Tuning the volume per atom of CsCaBr3 (cubic perovskite) through the share of Br replaced by Cl

Calculations with PBE in VASP are used to find the share of Br replaced by Cl at which CsCaBr3 (cubic perovskite) has a volume per atom of 34.8 Å³, to within 0.3 Å³. At settings other than 0, 16.7, 66.7, 83.3 and 100 %, no runs could be done.

The search begins at 16.7 %, and the result there is 37.4 Å³. This lies above the target. To find out which way to go, a second run is made at 83.3 %, and it gives 33.6 Å³. A linear estimate based on the last two runs points to about 62 %. We therefore run at 66.7 %, the closest available setting, and obtain 34.6 Å³. The difference from the target is within the tolerance, and the search was complete after three runs.

All of these runs are collected in the following table in the order they were carried out.

| share replaced (%) | volume per atom (Å³) |
|---|---|
| 16.7 | 37.4 |
| 83.3 | 33.6 |
| 66.7 | 34.6 |